Finding the biaxial strain in the (100) plane that gives SnSe (Pnma) a chosen in-plane stress

The aim is to find the biaxial strain in the (100) plane at which SnSe (Pnma) has an in-plane stress of -2.344 GPa, within 0.200 GPa. The runs use rev-vdW-DF2 in VASP 6.6.1. The possible settings are -2.4, -1.2, +1.2 and +2.4 %. Values between them were not calculated.

The first run, at +1.2 %, gives 0.930 GPa. The result so far was too high. Since more stretching needs more tensile stress, the next run used -1.2 %. It gave -1.090 GPa. The last two runs define a straight line. It meets the target at about -2.7 %. The next run is at -2.4 %, the nearest setting. The result is -2.338 GPa. This is within the tolerance, and the search ended.